Here is a search problem. For LaAgPb5 (P4/mmm), at which biaxial strain in the (001) plane does the volume per atom come to 29.233 Å³ within 0.020 Å³? The runs use PET-OMAD-S in UPET. Keep in mind that results can be obtained for -0.75, 0, +0.75 and +1.5 % only, so those are the settings we can check.

We start at 0 %. The result is 28.974 Å³.

The value so far is too low. Since stretching a crystal usually gives it more volume, the next setting should be +1.5 %. It gives 29.233 Å³.

We are within the tolerance now, and the search stops.